### Data on crystals that contain lanthanum: selection by band gap

Among 9 crystals that contain lanthanum, a crystal with a band gap of 3.86 eV, within 0.20 eV, is sought. Calculations with PBEsol in Quantum ESPRESSO are carried out for one candidate after another. The geometries were taken from an earlier relaxation with LDA.

The candidates are listed below together with their known mean atomic mass.

| candidate | structure | mean atomic mass (u) |
|---|---|---|
| LaMgSi | I4_1md | 63.8 |
| LaAlO3 | R-3c | 42.8 |
| LaCo5 | Cccm | 72.3 |
| La2YScO6 | Cm | 50.8 |
| LaPd5 | P6/mmm | 111.8 |
| NaLaZr2O6 | Amm2 | 44.0 |
| LaYO3 | C2/m | 55.2 |
| LaScO3 | C2/m | 46.4 |
| LaAlSi | I4_1md | 64.7 |

The choice was guided by earlier results for crystals that contain lanthanum, in which the band gap is mostly smaller where the mean atomic mass is higher.

First, LaScO3 is calculated, giving a band gap of 3.17 eV. The last value lies below the target. Moving to a lower mean atomic mass, LaAlO3 (42.8 u) is calculated, and 3.92 eV is obtained. The target of 3.86 eV is matched within the tolerance by this crystal, and the search was closed after two runs.